Search over biaxial strain in the (0001) plane for a target volume per atom in TaNb5N6 (P-6m2)

At which biaxial strain in the (0001) plane does the volume per atom of TaNb5N6 (P-6m2) come to 11.13 Å³, to within 0.03 Å³? Calculations with PBE in VASP 6.6.1 are used to answer this. Calculations are available only at the following settings: -1.2, 0, +1.2 and +2.4 %.

The search begins at 0 %, where the result is 10.72 Å³.

So far the result is too low. It is known that stretching a crystal usually gives it more volume. The search therefore moves to +1.2 %, which yields 10.91 Å³.

A straight line through the last two runs reaches the target at about +2.6 %. The nearest available setting is +2.4 %, which gives 11.11 Å³.

This is close enough to the target of 11.13 Å³ to satisfy the tolerance. The search therefore ends, having required three runs.